There are 13 crystals that contain boron. We need one with an effective electron mass of 0.406 mₑ within 0.008 mₑ. Each candidate is run separately with LDA in VASP. Earlier runs already give the minimum direct gap for all candidates. See the table.

| candidate | minimum direct gap (eV) |
|---|---|
| Al2BAsP2 (P3m1) | 0.630 |
| Al3BP4 (R3m) | 1.191 |
| AlBN2 (R-3m) | 3.640 |
| BSb (zinc blende) | 2.843 |
| GaBN2 (P-62m) | 2.199 |
| Ga2BP3 (Cc) | 1.384 |
| AlGaBN3 (P3m1) | 3.616 |
| B6Sb5As (P3m1) | 0.849 |
| B2SeC (I-42d) | 0.578 |
| Al3BAs4 (R3m) | 0.431 |
| InBN2 (R3m) | 0.940 |
| GaBSbP (P3m1) | 0.866 |
| BP (P-6m2) | 0.692 |

Earlier results on crystals that contain boron are used here. In that group, the effective electron mass is mostly larger where the minimum direct gap is larger.

The first run is on Al3BP4. It gives 0.351 mₑ.

Too low, so we look for a larger minimum direct gap. GaBN2 has 2.199 eV. It gives 0.351 mₑ.

Below target. Next candidate: BSb, whose minimum direct gap is larger at 2.843 eV. Result: 0.313 mₑ.

For BSb the result moved away from the target. The minimum direct gap is a rough guide only. We continue. Since we are below the target, we move to a larger minimum direct gap and try AlBN2, with a minimum direct gap of 3.640 eV. This gives 0.455 mₑ.

Linear estimate from the last two results: minimum direct gap near 3.365 eV. Closest remaining candidate: AlGaBN3, at 3.616 eV. Result: 0.403 mₑ.

This is the crystal that was looked for. The search ends after five runs.